This entry determines the biaxial strain in the (0001) plane at which Li2TaOsO6 (R3) attains a mean nearest-neighbour distance of 1.9846 Å, within a tolerance of 0.0020 Å. The calculations use PBE and were run in VASP. Only the settings -2.4, -1.2, 0, +1.2 and +2.4 % are accessible to calculation.

At 0 %, the starting point, the result is 1.9747 Å. At this stage the result is too low. It is known that stretching a crystal usually moves its atoms apart, and the search therefore moves to +1.2 %, where the value is 1.9855 Å. It agrees with the target of 1.9846 Å within the tolerance, which concludes the search. An interpolation between the runs places the exact value of 1.9846 Å at approximately +1.10 %.